## Mg2SnF6 (P-62m): adjusting strain along [0001] under uniaxial stress to reach a wanted minimum direct gap

For Mg2SnF6 (P-62m), we look for the strain along [0001] under uniaxial stress that brings the minimum direct gap to 4.02 eV, allowing a tolerance of 0.01 eV. Each run is a calculation with PBEsol in VASP. The calculations are limited to a fixed set of settings, namely -1, -0.5, 0, +0.5 and +1 %, and no values in between are available.

Starting at 0 %, we find 4.08 eV. We are too high, but one run does not show which direction lowers the value. A second run at +0.5 % gives 4.12 eV. The step led away from the target, so we switch to -0.5 % on the other side, which gives 4.05 eV. The straight line through the two most recent results crosses the target close to -0.93 %. So we run at -1 %, the nearest setting, and get 4.02 eV. The result is close enough to the target of 4.02 eV, and no further runs are needed.